Question: which of these 16 crystals that contain selenium reaches a density of 4.76 g/cm³, within 0.10 g/cm³? I answer it by calculating candidates one by one with Stillinger-Weber in LAMMPS 22 Jul 2025.

Below is the mean atomic mass of every candidate, known before the search.

| candidate | mean atomic mass (u) |
|---|---|
| Zn6Hg2SeS7 (P3m1) | 69 |
| Zn6Te3SeS2 (P-4m2) | 77 |
| Hg4TeSe2S (Cm) | 140 |
| ZnCd3Se2S2 (Pm) | 78 |
| Zn2Cd2TeSeS2 (P-42_1m) | 78 |
| ZnCdHg4Se6 (Cm) | 121 |
| Zn2CdSeS2 (Cmc2_1) | 64 |
| Cd4HgSe5 (I-4) | 105 |
| ZnCd3HgTe4Se (C222) | 119 |
| Zn4HgTe2Se2S (R3m) | 91 |
| Cd2HgTeSeS (C2) | 111 |
| Cd3Se2S (I-4m2) | 88 |
| Zn7Se6S (Imm2) | 69 |
| Zn7HgSeS7 (Pm) | 60 |
| ZnCd3Se4 (Cm) | 90 |
| Zn10TeSe8S (Cm) | 72 |

Earlier results for crystals that contain selenium show that those with a higher mean atomic mass mostly have a higher density. I use this to choose the next candidate. The first candidate is Cd4HgSe5. Its density is 6.25 g/cm³. To bring the value down I need a lower mean atomic mass, so I calculate Zn6Hg2SeS7 (69 u) and find 5.30 g/cm³. The value is too high, so the next candidate is Zn7HgSeS7, with a lower mean atomic mass of 60 u. It yields 4.77 g/cm³. With this I have found the crystal for the target of 4.76 g/cm³ after three runs.